**Matching a set maximum atomic spin moment within a group of crystals that contain sulfur**

Among 11 crystals that contain sulfur, one with a maximum atomic spin moment of 1.30 μB (tolerance 0.05 μB) is sought. Each candidate is calculated in turn with PBE in CP2K. Each structure was first relaxed with PBE+D3(BJ). From earlier calculations, the candidates have the following densities of states near the Fermi level.

```
candidate  structure  DOS within 0.2 eV of the Fermi level (states/eV per atom)
ZrVS4           P2/m                                                        0.5
TiWTe2S2       P-6m2                                                        0.6
VSn2Se3S3       P3m1                                                        0.3
NbReS4         P-6m2                                                        0.7
VPtS4           P2/m                                                        0.4
ReMoSe2S2       P3m1                                                        0.5
VPtS4           C2/m                                                        0.4
Hf2MoS6         C2/m                                                        0.6
VPtSe2S2       P-3m1                                                        0.3
ReMoTeS3        P3m1                                                        0.5
RuS2       CdI2 type                                                        1.1
```

For crystals that contain sulfur, earlier results link a higher density of states near the Fermi level mostly to a smaller maximum atomic spin moment. The next candidate is picked accordingly. The first run, for VSn2Se3S3, gives 1.59 μB. The result is too high. VPtS4 (P2/m), with the higher density of states near the Fermi level of 0.4 states/eV per atom, follows and gives 1.50 μB. Too high. Next is ZrVS4, whose density of states near the Fermi level is higher (0.5 states/eV per atom). Result: 1.28 μB. This matches 1.30 μB within the tolerance, so this crystal is the one looked for.